Here the goal is a uniaxial stress of -1.1 GPa for Li5NCl2 (R-3m), to within 0.1 GPa, by adjusting the strain along [1-100] under uniaxial stress. I did the calculations with r2SCAN+D3(BJ)-ATM in the unnamed plane-wave code. My runs are limited to -1.5, -0.75, +0.75 and +1.5 %, with nothing in between.

I started at +1.5 % and got 1.2 GPa. The current value is too high. I went to +0.75 % because more stretching needs more tensile stress, and that run returned 0.6 GPa. A straight line through the last two runs reaches the target at about -1.38 %. The nearest setting I can use is -1.5 %, which gives -1.4 GPa. The target lies between the results at -1.5 % and +0.75 %, so I tried -0.75 %, which is in between. It gives -0.7 GPa. So the search ends without a match. The neighbours -1.5 % and -0.75 % straddle -1.1 GPa, and neither is close enough. I would report -1.5 %, which gave -1.4 GPa, and note that a linear estimate places the target near -1.18 %.